Determination of the biaxial strain in its plane that yields a target band gap in Al6Se5S (single layer)

The question addressed here is at which biaxial strain in its plane the band gap of Al6Se5S (single layer) reaches 1.871 eV, within 0.006 eV. It is answered by PBEsol calculations in GPAW 26.7.0. Calculations can be carried out only at 0, +0.5, +1 and +2 %.

Starting at +1 %, the calculation returns 1.928 eV. The value exceeds the target. Since one run does not indicate the direction of change, a second calculation is made at 0 %. It gives 1.982 eV. The straight line through the two most recent results meets the target at roughly +2.06 %. At +2 %, the nearest setting that can be used, the calculation gives 1.867 eV. The result is within the tolerance, so the search is complete after three runs.